**Candidates among crystals that contain molybdenum for a chosen minimum direct gap**

Among 11 crystals that contain molybdenum, one with a minimum direct gap of 0.6 eV (tolerance 0.1 eV) is sought. The minimum direct gap is calculated candidate by candidate using LDA in SIESTA. Structural relaxation was carried out separately, with rVV10, before these values were calculated.

The mean atomic mass of each candidate is already known and is listed below.

| candidate | structure | mean atomic mass (u) |
|---|---|---|
| WMo3Te8 | Pmm2 | 124.4 |
| WMo3O12 | Pm | 41.5 |
| WMo3Se12 | Pm | 88.7 |
| MoS2 | P6_3/mmc | 53.4 |
| WMoTe4 | Pmmn | 131.7 |
| WMoTe4 | C2/m | 131.7 |
| WMoO6 | Pmc2_1 | 47.0 |
| WMo3S12 | Pm | 53.5 |
| WMoTe3S | P3m1 | 115.8 |
| WMo3Te8 | Imm2 | 124.4 |
| V2MoO8 | Cm | 29.6 |

Earlier results for crystals that contain molybdenum show that those with a higher mean atomic mass mostly have a smaller minimum direct gap, which guides the choice of candidate. Starting with MoS2, the result is 1.6 eV. Since this lies above the target, the next candidate is WMoTe3S, with a higher mean atomic mass of 115.8 u. It gives 0.6 eV. This crystal is therefore the one that was looked for, and no further candidates need checking.